Using PBEsol in FLEUR MaX-R8.1, we searched for the biaxial strain in the (001) plane that brings the Fermi velocity of NbAg (P4/mmm) to 5.897 ×10⁵ m/s, with a tolerance of 0.040 ×10⁵ m/s. Only the settings -3, -1.5, 0, +1.5 and +3 % were available for runs, and no values between them have been computed.

Our starting point was 0 %, where the calculation gave 5.548 ×10⁵ m/s. The result lay too low. To learn which way to move, we ran a second calculation at -3 %, giving 6.111 ×10⁵ m/s. Following a straight line through the previous two results, we expected to meet the target at about -1.9 %. The closest available setting, -1.5 %, gave 5.890 ×10⁵ m/s. The result matches the target of 5.897 ×10⁵ m/s within the tolerance, and with three runs made the search was finished.